The task is to find the biaxial strain in the (001) plane at which GaInAs2 (P-4m2) has a volume per atom of 25.65 Å³, to within 0.03 Å³. The answer is sought through PBEsol calculations in VASP 6.6.1. Runs can be performed only at -1, -0.5, 0, +0.5 and +1 %.

At 0 %, the starting point, the result is 25.39 Å³. The last value was too low, and stretching a crystal usually gives it more volume. Accordingly, +1 % is tried next and yields 25.64 Å³. The result meets the target within the tolerance, and the search stops here, after two runs.